So we have 12 crystals that contain gallium to pick from. Target band gap: 1.625 eV, tolerance 0.060 eV. Calculations are LDA in GPAW 26.7.0, one crystal at a time. We didn't relax the structures in this step. They'd been relaxed with r2SCAN+D3(BJ) before.

What we know going in is the mean atomic mass of every candidate:

```
candidate    structure  mean atomic mass (u)
Ga2TeSe           P3m1                    87
AlGa3B2N6           Cm                    28
GaIn3Te2S2        P3m1                    92
Ga5SbTe7Se2       P3m1                   101
GaS              P-6m2                    51
GaSeBr7             Pc                    79
GaIn3Se4          P3m1                    91
GaSe               R3m                    74
Ga8Te2Se3S3         Cm                    72
NbGaTe2Se2       P-6m2                    96
Ga8TeSe6S           Cm                    74
Ga2Se3           P-3m1                    75
```

Here is a useful trend. Among crystals that contain gallium, when the mean atomic mass is higher, the band gap is mostly smaller. Earlier results show this. We follow it. First candidate: GaIn3Te2S2. Result: 0.217 eV. The value is too low, so we move to a lower mean atomic mass. We take GaS (51 u) and get 1.500 eV. That's below the target. We go for a lower mean atomic mass: AlGa3B2N6, with 28 u. Result: 1.616 eV. That is close enough to 1.625 eV. We are done after three runs.